# Tuning the band gap of Li4TaAlO6 (Amm2) by biaxial strain in the (100) plane

At which biaxial strain in the (100) plane does the band gap of Li4TaAlO6 (Amm2) come to 3.073 eV, within 0.007 eV? We answer this with PBEsol calculations in VASP. Runs are available at -3, -1.5, 0, +1.5 and +3 % and at no other setting.

We start at −3 % and obtain 3.050 eV. The opening run at the edge of the range returns a value below the target. That leaves settings on one side only, and −1.5 % comes next, with a result of 3.086 eV. No available setting meets the tolerance. The neighbouring settings −3 % and −1.5 % bracket the target of 3.073 eV, yet both miss it. Of the two, −1.5 % comes closest at 3.086 eV. Linear interpolation places the target at about −2.0 %.